The task: find one of 12 crystals of three elements whose net spin moment per atom is 0.74 μB, within 0.06 μB. We calculate candidates one by one with PBE in VASP.

We already know the density of states near the Fermi level of every candidate from earlier calculations. Here they are.

```
candidate  structure  DOS within 0.2 eV of the Fermi level (states/eV per atom)
Ba2NdIn      Heusler                                                       5.10
FeNi2Pt         Pmmm                                                       1.07
Ba2RuO4       I4/mmm                                                       0.50
FeCoP           Amm2                                                       0.53
Dy2TeO2       I4/mmm                                                       2.60
Zn2FePd       P4/mmm                                                       0.49
Sc2Al3Fe        R-3m                                                       0.89
In2CoSn         P3m1                                                       0.78
Co2RhRu           Cm                                                       1.30
Mn2FeCo         P4mm                                                       0.95
La2Al3Fe        R-3m                                                       0.87
LaMnCu          Imma                                                       1.27
```

For crystals of three elements, earlier results link the two properties: when the density of states near the Fermi level is higher, the net spin moment per atom is mostly larger. We choose candidates with this in mind.

1. Mn2FeCo goes first. It gives 1.70 μB.
2. Above the target. Next comes Zn2FePd, with a lower density of states near the Fermi level of 0.49 states/eV per atom. It gives 0.55 μB.
3. A straight line through the two latest results points to a density of states near the Fermi level near 0.57 states/eV per atom. The remaining candidate closest to this is FeCoP (0.53 states/eV per atom). The calculation yields 0.70 μB.

This crystal meets the target. No further calculation is needed.